# Finding the shear strain between [1-100] and [0001] that gives Pd (hcp) a chosen minimum optical phonon frequency

The minimum optical phonon frequency of Pd (hcp) is to be brought to 58 cm⁻¹, within 1 cm⁻¹, by a suitable choice of shear strain between [1-100] and [0001]. The calculations use r2SCAN in VASP 6.6.1. Runs are possible at 0, +2.25, +4.5 and +6.75 %, and not at any setting in between.

Starting at 0 %, the calculation gives 62 cm⁻¹. The first run used a setting at one end of the available range, and its result was too high. Only settings on one side of it remain, so the next run uses +4.5 %, which gives 58 cm⁻¹. This is close enough to the target to fall within the tolerance, and the search finishes with two runs.